The question here is which of 9 crystals that contain bismuth has a band gap of 3.252 eV, within 0.100 eV. The band gap is calculated with r2SCAN in the unnamed code, one candidate at a time.

For each candidate, the formation energy from earlier calculations is as follows.

| candidate | structure | formation energy (eV/atom) |
|---|---|---|
| Y4BiSb3 | Pm-3m | -1.35 |
| NbBiO4 | I4_1/a | -2.28 |
| Sr2NbBiO6 | Amm2 | -2.57 |
| V4Fe4BiAs3 | P-43m | -0.15 |
| LaNiBi | half-Heusler | -0.76 |
| Ba5SrGaBiO2 | Pmm2 | -1.53 |
| GaBiTeO2 | I4mm | -0.90 |
| BiVO4 | P4/nbm | -2.06 |
| ThBiSe | P4/nmm | -1.28 |

Among crystals that contain bismuth, a higher formation energy has mostly gone with a smaller band gap in earlier results. We use this to pick the next candidate.

First we calculate GaBiTeO2, which gives 0.000 eV.

Since the value falls short of the target, Sr2NbBiO6 was taken next because of its lower formation energy of -2.57 eV/atom. The result is 3.656 eV.

A straight line through the last two results puts the target at a formation energy of about -2.39 eV/atom. Of the remaining candidates, NbBiO4 comes nearest (-2.28 eV/atom), and it gives 3.237 eV.

This is the crystal we were looking for, and the search ends here.